Dependence of the volume per atom of NiPtSi2 (Pmn2_1) on strain along [100] under uniaxial stress

Aim: to find the strain along [100] under uniaxial stress at which the volume per atom of NiPtSi2 (Pmn2_1) reaches 13.886 Å³, within 0.005 Å³. Method: PET-OMat-S calculations in UPET. Only the settings -1.2, 0, +1.2 and +2.4 % are available for the calculations.

Starting at 0 %, the calculation yields 13.827 Å³. The current result is too low. It is known that stretching a crystal usually gives it more volume, so the search moves to +2.4 %, where the value is 13.889 Å³.

This meets the target of 13.886 Å³ within the tolerance, and the search stops here. By interpolation between the runs, the setting for exactly 13.886 Å³ is about +2.28 %.